**A crystal with a wanted mean nearest-neighbour distance among crystals of three elements**

Among 15 crystals of three elements, we search for one with a mean nearest-neighbour distance of 1.667 Å within 0.040 Å, calculating each candidate separately with PBEsol in VASP.

Already available for each candidate is its mean atomic mass, as listed here.

<table>
<tr><th>candidate</th><th>mean atomic mass (u)</th></tr>
<tr><td>LiNbS2 (P6_3/mmc)</td><td>41</td></tr>
<tr><td>Ag3ClF2 (I4/mmm)</td><td>66</td></tr>
<tr><td>HfTiO4 (F-43m)</td><td>48</td></tr>
<tr><td>LaCuAs2 (P4/nmm)</td><td>88</td></tr>
<tr><td>YInN2 (P2_1/m)</td><td>58</td></tr>
<tr><td>MoSO6 (P42_12)</td><td>28</td></tr>
<tr><td>TaNbC2 (R3m)</td><td>74</td></tr>
<tr><td>Y3SeS2 (Immm)</td><td>68</td></tr>
<tr><td>LaCoAs3 (C2/m)</td><td>85</td></tr>
<tr><td>Co3Au3Sn2 (Pmm2)</td><td>126</td></tr>
<tr><td>Zr5AuSn3 (P6_3/mcm)</td><td>112</td></tr>
<tr><td>InCuO2 (P4mm)</td><td>53</td></tr>
<tr><td>In4CO4 (Cmc2_1)</td><td>59</td></tr>
<tr><td>FeNi6Pt (Pmm2)</td><td>75</td></tr>
<tr><td>Y2GeO4 (I4/mmm)</td><td>45</td></tr>
</table>

Here we rely on earlier results for crystals of three elements, in which a higher mean atomic mass mostly goes together with a larger mean nearest-neighbour distance.

The first candidate is InCuO2, whose mean nearest-neighbour distance comes out as 2.057 Å.

To bring the value down, MoSO6 is calculated (mean atomic mass 28 u, lower): 1.688 Å.

With this crystal the search ends after two runs.